Finding the pressure that gives LiRh2As (Heusler) the wanted minimum optical phonon frequency

The goal is a minimum optical phonon frequency of 183.75 cm⁻¹ for LiRh2As (Heusler), with a tolerance of 1.00 cm⁻¹, and the setting we vary is the pressure. Each run is a PBEsol calculation in GPAW 26.7.0. We can only run the calculation at a fixed set of settings, namely 0, 3, 6 and 12 GPa.

So first we try 3 GPa. That gives 177.32 cm⁻¹. We're below the target, and from one run we can't see which way to go. The next run, at 0 GPa, gives 170.29 cm⁻¹. A linear estimate from the last two points puts the target near 5.7 GPa. So we go to 6 GPa, the closest available setting, and get 183.95 cm⁻¹. This is close enough to the target of 183.75 cm⁻¹, and we can stop.